Matching a wanted band gap within a set of crystals that contain oxygen

Among 10 crystals that contain oxygen, one was sought whose band gap came to 6.834 eV, to within 0.200 eV. The candidates were calculated one by one with PBE0, using VASP. All structures used here had first been relaxed with PBE+D3(BJ). The mean atomic mass of each candidate was already known and is listed in the following table.

```
candidate  structure  mean atomic mass (u)
ZnO         P4_2/mnm                 40.69
LiHO            Cmcm                  7.98
Mg2ZrGeO6       Pmm2                 30.85
Ge2CO2         I-4m2                 37.85
AlHO2           Pnnm                 15.00
ZnO         wurtzite                 40.69
HgO             Pnma                108.29
LiHO          P4/nmm                  7.98
AlHO2           Pnma                 15.00
V2O5            C2/m                 25.98
```

In choosing among the candidates, use was made of earlier results for crystals that contain oxygen: those with a higher mean atomic mass had mostly shown a smaller band gap. A first calculation, for Ge2CO2, gave a band gap of 3.546 eV. This was too low, so a crystal with a lower mean atomic mass was taken next: LiHO (P4/nmm), whose mean atomic mass was 7.98 u. It gave 6.890 eV. This crystal was therefore the one sought, and the search ended after two runs.